### Adjusting the pressure to obtain the required mean nearest-neighbour distance in Ti2Mo2CN (I-4m2)

The question addressed here is which pressure gives Ti2Mo2CN (I-4m2) a mean nearest-neighbour distance of 2.013 Å, to within 0.001 Å. Runs are carried out with r2SCAN in VASP. Calculations can be run only at the following settings: 0, 3, 6 and 12 GPa.

The first run, at 3 GPa, gives 2.018 Å.

The value so far is too high. Since pressure usually brings the atoms closer together, the next setting lies on the side this indicates, and 12 GPa gives 2.003 Å.

Fitting a straight line to the last two results puts the target at roughly 6.0 GPa. The closest setting that can be used is 6 GPa, and it gives 2.013 Å.

The target is reached to within tolerance, and the search ends.